**Selecting a crystal by longitudinal speed of sound from crystals of three elements**

The goal is a longitudinal speed of sound of 6.077 km/s, with a tolerance of 0.100 km/s. We go through 10 crystals of three elements one at a time and calculate the longitudinal speed of sound with PET-MAD-S 1.6 in UPET. Earlier calculations give the volume per atom of each candidate, as listed below.

```
candidate                   volume per atom (Å³)
Hf6CN5 (P-3m1)                            11.784
In5AsP4 (R3m)                             26.246
CdSnP2 (I-42d)                            25.535
TaNb3C4 (Pm-3m)                           11.282
TlHgCl3 (cubic perovskite)                28.962
YAgS2 (P-42_1m)                           21.933
Pb3Se2S (P-3m1)                           28.608
AgBO2 (I-42d)                              9.225
K8Sb5P (Cm)                               38.239
AlWC2 (P3m1)                              12.538
```

For crystals of three elements, earlier results indicate that the volume per atom and the longitudinal speed of sound mostly move in opposite directions. The search therefore picks candidates by their volume per atom.

We start with CdSnP2, which gives 4.489 km/s. Since the value is too low, the next choice is AlWC2, with a smaller volume per atom of 12.538 Å³. The calculation returns 5.304 km/s. This is too low, so the next candidate has a smaller volume per atom: AgBO2, at 9.225 Å³. It gives 6.806 km/s. We next calculate TaNb3C4, whose volume per atom of 11.282 Å³ lies nearest to the estimate of about 10.833 Å³ from a straight line through the last two results. It gives 6.433 km/s. A straight line through the last two results puts the target at a volume per atom of about 13.245 Å³. Of the remaining candidates, Hf6CN5 comes nearest (11.784 Å³) and gives 5.523 km/s. This concludes the search with no crystal found. The data collected so far, together with the rule that steers the search, require volume per atom between 11.282 Å³ and 11.784 Å³ for a crystal at 6.077 km/s. None of the remaining candidates meets this condition. The closest case is that of TaNb3C4, at 6.433 km/s, and the search stops after five runs.